A target film height for Hf2Sn2TeSe4S3 (single layer): search over the biaxial strain in its plane

For Hf2Sn2TeSe4S3 (single layer), a film height of 3.337 Å is wanted, within 0.004 Å. The biaxial strain in its plane that gives it is found from PBE calculations in GPAW. The runs are limited to -2, -1, 0, +1 and +2 %.

The search is started at 0 %. The result is 3.364 Å. This result is too high. To find the direction, a second run is needed. At -2 %, it gives 3.479 Å. The wrong way was taken. The search turns back, to +1 %. There, 3.349 Å is found. The target is approached but not reached. A run further on, at +2 %, gives 3.339 Å. With this, the tolerance is met after four runs. No further runs are made.

A summary of every run is given in the following table, in the order of calculation.

| strain (%) | height (Å) |
|---|---|
| 0 | 3.364 |
| -2 | 3.479 |
| 1 | 3.349 |
| 2 | 3.339 |